Problem: among 13 crystals of space group Cm, find one with a minimum direct gap within 0.1 eV of 0.8 eV. Method: PBE, in VASP, calculating one candidate after another.

Before the search, we gather the mean nearest-neighbour distance of each candidate from earlier calculations into a table.

```
candidate   mean nearest-neighbour distance (Å)
HgPb3Se2S2                               2.7651
MgSiO3                                   1.7510
MgSn5O6                                  2.1406
HfGePb2N4                                2.0264
Sc5GaN6                                  2.0891
Ga6As5P                                  2.4451
ScNb2AlO8                                1.9080
CsCuH4SO5                                1.4495
AlGa3In2P6                               2.4093
Zn3SeS2                                  2.3798
Al2GaBP4                                 2.2046
CaZn5O6                                  2.0154
Zn4TeS3                                  2.4012
```

Earlier calculations on crystals of space group Cm show that the minimum direct gap mostly decreases as the mean nearest-neighbour distance increases. This rule, which we apply only to crystals of space group Cm, guides the choice. A calculation for Ga6As5P comes first and yields 0.4 eV. Since the value is too low, we look for a smaller mean nearest-neighbour distance. Al2GaBP4, at 2.2046 Å, gives 0.8 eV. We have found the crystal we were looking for, which ends the search.